Objective: one of 12 crystals that contain beryllium with a static permittivity of 8.47, to within 0.10. Method: r2SCAN in the unnamed plane-wave code, one candidate per run. The minimum direct gap of the candidates, known from previous calculations, is listed below.

| candidate | minimum direct gap (eV) |
|---|---|
| Be2GaCuS4 (I-42m) | 2.80 |
| BeO (P4_2/mnm) | 8.12 |
| ZnBeS2 (R3m) | 3.86 |
| BeAg2GeS4 (I-4) | 1.96 |
| Be5CdTe6 (P31m) | 2.75 |
| Zn3Be2SeS4 (R3m) | 2.69 |
| Be3CdSeS3 (R3m) | 1.46 |
| BeS (zinc blende) | 6.23 |
| BeTe (zinc blende) | 4.04 |
| MgBe2N2 (P-3m1) | 5.83 |
| BeAl2SiAs4 (I-42m) | 1.51 |
| Be2Cd2Te3Se (C2) | 2.02 |

Candidates are ordered using a trend found earlier for crystals that contain beryllium, in which a larger minimum direct gap mostly goes with a lower static permittivity.

Initial candidate: Be2Cd2Te3Se, with 10.09. Since the result is too high, the next candidate has a larger minimum direct gap. BeTe, with 4.04 eV, gives 8.18. A linear estimate in minimum direct gap gives about 3.73 eV. The best match left is ZnBeS2 (3.86 eV), with 8.01. ZnBeS2 departs from the assumed trend, so factors other than minimum direct gap also contribute. The search continues. The next candidate, Be2GaCuS4, has a smaller minimum direct gap (2.80 eV), as the last result was too low. It gives 8.41. This is the crystal that was sought, and the search ends.